**Selecting from crystals that contain germanium by band gap**

The task is to find, among 11 crystals that contain germanium, the one with a band gap of 1.5 eV within 0.1 eV. Calculations with PBEsol in VASP treat the candidates one by one. Earlier calculations give the mean nearest-neighbour distance of each candidate, as the following table lists.

| candidate | mean nearest-neighbour distance (Å) |
|---|---|
| YRe2GeC (Cmcm) | 2.2079 |
| Si5Ge6Sn (Pm) | 2.4087 |
| Ge3SnSe8 (C2) | 2.3876 |
| MoGe (P2_13) | 2.4847 |
| Fe6Si3GeSn2 (P-6m2) | 2.3897 |
| TiGeSn2O8 (P-1) | 1.9393 |
| Ni3PtSiGe3 (Pm) | 2.3465 |
| Si3Ge (Cmcm) | 2.3600 |
| Fe2CoGe (F-43m) | 2.4388 |
| ZrTiGe2O6 (Pmm2) | 1.9482 |
| Hf4SiGeN8 (C2/m) | 1.9930 |

In earlier results for crystals that contain germanium, the band gap is mostly smaller when the mean nearest-neighbour distance is larger. The candidates are chosen with this in mind.

1. The first result, for MoGe, is 0.0 eV.
2. Since the value lies below the target, the search picks Hf4SiGeN8, whose mean nearest-neighbour distance of 1.9930 Å is smaller. It gives 0.9 eV.
3. The value is too low, so TiGeSn2O8, with a smaller mean nearest-neighbour distance of 1.9393 Å, comes next and gives 1.8 eV.
4. A linear estimate from the last two results places the target near a mean nearest-neighbour distance of 1.9572 Å. The closest candidate left is ZrTiGe2O6, at 1.9482 Å, which yields 1.5 eV.

The search ends here, after four runs, with this crystal as the answer.